### Finding the share of S replaced by Te that gives MoSeS (single layer) a chosen band gap

Our task is to find the share of S replaced by Te at which MoSeS (single layer) has a band gap of 1.505 eV, within 0.010 eV. Calculations with PBEsol, run in VASP, will answer it. Only the settings 0, 25, 50, 75 and 100 % are open to calculation, and no values in between can be tried.

The first run, at 0 %, gives 1.608 eV. Starting at an end of the range gave a value that was too high. That leaves a single direction to search in, and the next choice is 50 %. It yields 1.482 eV. The target is caught between 0 % and 50 %. A run at 25 %, in between, gives 1.508 eV. The search is finished, since this value is close enough to 1.505 eV. It took three runs.